At what pressure does HfCoNi2Si4 (Pm) reach a mean nearest-neighbour distance of 2.318 Å, within 0.002 Å? Calculations with PBEsol in VASP can answer that, as follows. The set of settings is fixed at 0, 5, 10 and 20 GPa, and runs outside that set are not possible.

The first calculation is at 20 GPa and yields 2.272 Å. The value so far is too low. Since pressure usually brings the atoms closer together, the next setting to try is 5 GPa, which gives 2.305 Å. Drawing a straight line through the last two points puts the target near −0.9 GPa. I used 0 GPa, the closest available setting, and got 2.319 Å. That counts as a match for the target, and the search is finished after three runs.